For TiCdN2 (R-3m), which biaxial strain in the (0001) plane gives a minimum direct gap of 1.14 eV, within 0.01 eV? I find out by running PBEsol calculations in ABINIT. Keep in mind that the calculations cover just -0.8, 0, +0.8 and +1.6 %. Values in between were not computed.

At +1.6 %, the first result is 1.08 eV.

My first run already used a setting at one end of the range, and its value came out too low. That leaves only settings on one side, so I try 0 % next. It gives 1.14 eV.

Close enough: the search finishes here, after two runs in total.